## Locating a desired elastic constant C44 among crystals with the bcc structure

The question here is which of 9 crystals with the bcc structure has an elastic constant C44 of 55 GPa, within 4 GPa. I calculated the elastic constant C44 for one candidate at a time with PBE in ABINIT 10.8.3. For each candidate, the mean nearest-neighbour distance was already available from earlier calculations. These values are as follows.

```json
[
  {"candidate": "Ta", "mean nearest-neighbour distance (Å)": 2.87},
  {"candidate": "Mo", "mean nearest-neighbour distance (Å)": 2.74},
  {"candidate": "Au", "mean nearest-neighbour distance (Å)": 2.86},
  {"candidate": "W", "mean nearest-neighbour distance (Å)": 2.76},
  {"candidate": "Ag", "mean nearest-neighbour distance (Å)": 2.86},
  {"candidate": "K", "mean nearest-neighbour distance (Å)": 4.58},
  {"candidate": "Na", "mean nearest-neighbour distance (Å)": 3.64},
  {"candidate": "Ba", "mean nearest-neighbour distance (Å)": 4.36},
  {"candidate": "Tl", "mean nearest-neighbour distance (Å)": 3.44}
]
```

Earlier results show a tendency among crystals with the bcc structure: a larger mean nearest-neighbour distance mostly goes with a lower elastic constant C44. This served as a guide for the choice.

I began with W, which gave 143 GPa.

As the result was above the target, the next candidate needed a larger mean nearest-neighbour distance. Na, with 3.64 Å, gave 6 GPa.

A straight line through the last two results put the target at a mean nearest-neighbour distance of about 3.33 Å. Of the remaining candidates, Tl came nearest (3.44 Å) and gave 9 GPa.

This is too low, so I turned to a crystal with a smaller mean nearest-neighbour distance: Au, whose mean nearest-neighbour distance is 2.86 Å. It gave 56 GPa.

Its value matches the target of 55 GPa within the tolerance, so this is the crystal I was looking for.